Searching among crystals that contain indium for a set value of effective hole mass

We look for a crystal among 9 crystals that contain indium whose effective hole mass is 0.942 mₑ, to within 0.030 mₑ. Each candidate is calculated in turn, using mBJ in VASP. The geometries used here come from an earlier relaxation with PBEsol.

Earlier calculations give the minimum direct gap for every candidate. The following table lists them.

| candidate | minimum direct gap (eV) |
|---|---|
| Al2InSbP2 (I-4m2) | 1.64 |
| AlIn2AsP2 (I-4m2) | 1.78 |
| Ga2InSb3 (R3) | 0.33 |
| MgIn2S4 (spinel) | 3.01 |
| YScIn2O6 (R3) | 4.87 |
| AlGa2InSb4 (Cm) | 0.59 |
| Ga2InN3 (P3m1) | 1.52 |
| GaInTl2Se4 (I-42m) | 1.06 |
| GaInP2 (P-4m2) | 2.01 |

The choice of candidates follows a trend seen in earlier results for crystals that contain indium. In these, a larger minimum direct gap usually comes with a larger effective hole mass. The first candidate is AlGa2InSb4. Its effective hole mass comes out as 0.126 mₑ. Too low, so we move to a larger minimum direct gap. The candidate is GaInP2, at 2.01 eV. The calculation yields 0.276 mₑ. The result falls short of the target. So we choose MgIn2S4, whose minimum direct gap is larger at 3.01 eV. Its result is 0.945 mₑ. This is the crystal that was looked for. No further candidates need to be checked.